Pressure and the lattice parameter a of ScAlO3 (C2/c)

Calculations with r2SCAN in the unnamed plane-wave code are used to locate the pressure at which the lattice parameter a of ScAlO3 (C2/c) equals 8.61 Å to within 0.01 Å. Runs are available only at 0, 4, 8 and 12 GPa.

The search starts at 0 GPa, where the value is 8.80 Å. The last result is too high. Given that pressure usually shortens the lattice parameters, the search continues with 4 GPa. The result there is 8.73 Å.

A linear estimate from the last two runs puts the target near 10.9 GPa. The closest setting available is 12 GPa, and it yields 8.61 Å. The search is complete after three runs, since this value is within the tolerance.

The complete set of runs, in the order they were made, appears in the table below.

| pressure (GPa) | a (Å) |
|---|---|
| 0 | 8.80 |
| 4 | 8.73 |
| 12 | 8.61 |